Among 11 crystals that contain germanium, which one has a minimum direct gap of 1.90 eV, within 0.10 eV? PBE calculations in CP2K 2026.2 are run for one candidate at a time. The calculations use structures relaxed beforehand with PBEsol.

The mean atomic mass is known for all candidates and is given here.

| candidate | structure | mean atomic mass (u) |
|---|---|---|
| CsTlGe2Cl6 | P4/mmm | 69.5 |
| TiSiGeSnO8 | Imm2 | 32.9 |
| WGe2O5 | C2/m | 51.1 |
| HfSi4GeN8 | Pm | 34.0 |
| ZrSi4GeN8 | Pm | 27.7 |
| Zn2GeO4 | I-42d | 38.2 |
| BaHfGe2O7 | Imma | 52.1 |
| GePb4Te4Se | R3m | 149.1 |
| Ge2TeSe | R3m | 88.0 |
| NbInGe2O6 | P4/mmm | 44.9 |
| Hf2TiGeO8 | Pmm2 | 50.5 |

For crystals that contain germanium, earlier results indicate that the minimum direct gap is mostly smaller where the mean atomic mass is higher. The search uses this to decide which candidate to try. The first candidate is Ge2TeSe. Its minimum direct gap is 0.42 eV. Below the target. A lower mean atomic mass is needed, so TiSiGeSnO8 comes next, with 32.9 u. Its result is 1.90 eV. That matches 1.90 eV. Search done after two runs.